# A target effective hole mass among crystals of three elements

The candidates are 10 crystals of three elements. The goal is an effective hole mass of 0.39 mₑ, within 0.04 mₑ. Each candidate is calculated separately with revTPSS in VASP. The structures used here come from a prior relaxation with r2SCAN+D3(BJ).

The following table lists the band gap of each candidate. These values come from earlier calculations.

```
candidate	structure	band gap (eV)
Li2TeO3	Cmm2	2.731
W4Se5S3	P3m1	0.700
MgSn3O4	P4mm	0.952
Ga2TeSe	P6_3mc	0.678
Zr2Se3S	Cm	0.469
AlB5N6	P-62m	4.002
MgSn3O4	Pmm2	0.351
GaB5N6	P-62m	4.014
Ag2TeO3	Pma2	1.389
Hg2TeO3	Pma2	2.074
```

Earlier results cover crystals of three elements. They show that a larger band gap mostly comes with a larger effective hole mass. The workflow uses this to pick candidates.

The search starts with AlB5N6. The result is 0.91 mₑ.

The value is too high. Hg2TeO3 is calculated next, because its band gap of 2.074 eV is smaller. The result is 0.76 mₑ.

The target is lower than this result. The next choice is W4Se5S3, whose band gap is smaller, at 0.700 eV. It gives 0.83 mₑ.

W4Se5S3 breaks the expected tendency. Its result is further from the target than before. The band gap is therefore not the only factor. Since the value is too high, the next crystal needs a smaller band gap. Zr2Se3S has a band gap of 0.469 eV. Its calculated value is 0.36 mₑ.

This crystal is the one that was looked for. The search ends here.